The search looks for the strain along [010] under uniaxial stress that brings the density of IrWO5 (Amm2) to 8.42 g/cm³ within 0.01 g/cm³, using PBEsol calculations in the unnamed code. Only the settings -2, -1, 0, +1 and +2 % are available for runs.

The first run, at 0 %, gives 8.37 g/cm³. With the value too low, the search moves toward −1 % because stretching a crystal usually lowers its density. That run gives 8.42 g/cm³. The result lies within the tolerance of the target, and the search stops after two runs.